HfSi2 (Cmcm): setting the mean nearest-neighbour distance by changing the share of Hf replaced by Zr

At which share of Hf replaced by Zr does the mean nearest-neighbour distance of HfSi2 (Cmcm) reach 2.5539 Å, within 0.0004 Å? Calculations with r2SCAN in the unnamed plane-wave code answer this. Only the values 0, 25, 50, 75 and 100 % can be sampled in the calculations.

We start at 100 %. The result is 2.5701 Å. Run one used the outermost setting, and the value came out too high. The remaining settings are all on one side. The search moved to 50 %. This run gave 2.5571 Å.

The value moved toward the target but did not reach it. The next run goes further, to 25 %. It gives 2.5551 Å. From a straight line through the last two points, the target lies at about 10 %. The run at 0 % gives 2.5530 Å. No setting meets the target. The settings 0 % and 25 % are neighbours, and the target of 2.5539 Å lies between their results. Neither result is within the tolerance. The closest is 0 %, with 2.5530 Å. A straight line between the two results reaches the target at about 11 %.